### Adjusting the pressure to obtain a chosen minimum direct gap for Zr2HfO6 (I4/mmm)

At which pressure does the minimum direct gap of Zr2HfO6 (I4/mmm) come to 6.315 eV, within 0.005 eV? This is determined here by calculations with GLLB-SC, carried out in GPAW 26.7.0. All crystals were first relaxed with PBE, and the calculations were then performed on the relaxed structures. Runs can be performed at 0, 1.5, 3 and 6 GPa, and at no settings in between.

The search begins at 0 GPa, with a result of 6.306 eV. The opening run sat at one end of the available settings, and the value it produced was too low. The remaining candidates all lie on one side, so 3 GPa comes next. Its result is 6.351 eV.

The runs at 0 GPa and 3 GPa lie on either side of the target, so 1.5 GPa is calculated next. This gives 6.329 eV. Both neighbouring settings, 0 GPa and 1.5 GPa, miss the tolerance, although the target of 6.315 eV lies between their results. The search therefore reports 0 GPa as the closest, with 6.306 eV. Interpolating linearly between the two results gives an estimate of about 0.6 GPa.